Crystals of space group C2 that contain selenium screened by mean nearest-neighbour distance

This experiment searches 14 crystals of space group C2 that contain selenium for a mean nearest-neighbour distance of 2.65 Å, with a tolerance of 0.01 Å. The mean nearest-neighbour distance of each candidate is obtained separately with HSE06 in VASP. Already available for all candidates is the mean atomic mass, tabulated below.

| candidate | mean atomic mass (u) |
|---|---|
| In2Ag2TeSe3 | 101 |
| ZnCuAgSnSe4 | 84 |
| CdCu2GeSe2S2 | 67 |
| ZnCu2GeSe2S2 | 61 |
| MgCu2GeSe2S2 | 56 |
| CdAg2SiSe2S2 | 72 |
| Al3InAg4Se8 | 79 |
| Cu2GePbSe2S2 | 79 |
| Al2Ag2TeSe3 | 79 |
| AlIn3Ag4Se8 | 90 |
| CaCu2GeSe2S2 | 58 |
| BeCu2GeTe2Se2 | 78 |
| Li2Ga2TeSe3 | 65 |
| CdCu2SnSe2S2 | 73 |

Earlier results for crystals of space group C2 that contain selenium show that those with a higher mean atomic mass mostly have a larger mean nearest-neighbour distance. This guides the choice of candidates.

Candidate 1: BeCu2GeTe2Se2. Result: 2.37 Å.

Since the value lies below the target, In2Ag2TeSe3 is chosen for its higher mean atomic mass of 101 u. Its result is 2.65 Å.

That identifies the crystal in question, and the search stops here.